The aim is to find the biaxial strain in the (001) plane at which the band gap of MgBe3Ge4P8 (C2) reaches 0.812 eV, within 0.010 eV. Calculations with PBEsol in VASP are used to answer this. The choice is limited to -2.25, -1.5, -0.75 and 0 %, because runs were possible only at these settings.

We start at 0 %, which gives 0.846 eV. With the first run at the limit of the range and its value too high, only the settings on the far side were left to try. -1.5 % came next and gave 0.748 eV.

A linear estimate based on the last two runs points to about -0.52 %. We therefore run at -0.75 %, the closest available setting, and obtain 0.812 eV. This meets the target within the tolerance, which ended the search.